At what biaxial strain in the (001) plane is the volume per atom of ScAs (rock salt) equal to 19.852 Å³, within 0.070 Å³? PET-OMAD-S calculations in UPET 0.3.1 give the answer. The available settings are -2, -1, 0, +1 and +2 %, and no others can be run.

The search starts at +2 %, with a result of 20.500 Å³. The value so far is too high. Since stretching a crystal usually gives it more volume, the next setting is +1 %. It gives 20.151 Å³. A straight line through the last two runs reaches the target at about +0.1 %. The nearest available setting is 0 %, which gives 19.813 Å³. Close enough to the target. Search finished after three runs.